## Change in volume per atom as a selection criterion for bromine-doped crystals that contain sulfur

The aim is to identify which of 10 bromine-doped crystals that contain sulfur has a change in volume per atom of 2.433 %, within 0.090 %. The change in volume per atom is calculated for one candidate at a time, using rev-vdW-DF2 in Quantum ESPRESSO 7.5. Values of the distance to the site's neighbours from earlier calculations are available for each candidate and are shown in the table below.

```
candidate  crystal structure                                                                defect  mean distance to neighbours (Å)
ZnPbS2                   R3m                                            Br-doped, cell of 28 atoms                            2.723
WS2                 P6_3/mmc                                            Br-doped, cell of 24 atoms                            2.655
W2Te2SeS                P3m1                                            Br-doped, cell of 24 atoms                            2.657
WMo2Se2S4               P3m1                                            Br-doped, cell of 36 atoms                            2.634
TaMo3S8                P-6m2                                            Br-doped, cell of 36 atoms                            2.634
WMo3Te4S4               P3m1                                            Br-doped, cell of 36 atoms                            2.625
Sc2Ge2S5               P-3m1                                            Br-doped, cell of 36 atoms                            2.929
TaWS4                  P-6m2                                            Br-doped, cell of 24 atoms                            2.671
WMoSeS3                  R3m  Br-doped, −1.5% biaxial strain in the (0001) plane, cell of 24 atoms                            2.655
WMoSe3S                 P3m1                                            Br-doped, cell of 36 atoms                            2.651
```

The selection of candidates is guided by earlier results for bromine-doped crystals that contain sulfur, in which a larger distance to the site's neighbours mostly goes with a larger change in volume per atom.

1. For Br-doped WMoSeS3, the first crystal considered, the calculation gives 0.703 %.
2. Being below the target, this result points to a crystal with a larger distance to the site's neighbours. Br-doped ZnPbS2, whose distance to the site's neighbours is 2.723 Å, gives 2.061 %.
3. The value lies below the target. The search therefore moves to Br-doped Sc2Ge2S5, whose distance to the site's neighbours of 2.929 Å is larger, and obtains 2.455 %.

This crystal is therefore the one sought, and the search ends after three runs.